## Searching single layers for a target minimum direct gap

Here we go through 11 single layers, calculating the minimum direct gap of one at a time with r2SCAN+rVV10 in VASP 6.6.1, until one reaches 1.272 eV within 0.050 eV. Earlier calculations give the mean nearest-neighbour distance for every candidate, as listed here.

| candidate | mean nearest-neighbour distance (Å) |
|---|---|
| WTeS | 2.525 |
| ScBiTe2S | 2.890 |
| GeS | 2.405 |
| BiSbTe2S | 2.972 |
| ZrHfSn2Se8 | 2.668 |
| WS2 | 2.405 |
| Mo2Se3S | 2.465 |
| SnSe | 2.696 |
| ZrNCl | 2.338 |
| PtSeS | 2.438 |
| Hf2BrN2Cl | 2.340 |

In earlier results for single layers, a larger mean nearest-neighbour distance usually came with a smaller minimum direct gap. The search makes use of this.

1. The first candidate is PtSeS, and its minimum direct gap comes out as 1.900 eV.
2. Since the value is too high, we move to ZrHfSn2Se8, which has a larger mean nearest-neighbour distance (2.668 Å). The result is 1.297 eV.

So this is the crystal that matches the target of 1.272 eV, and the search ends.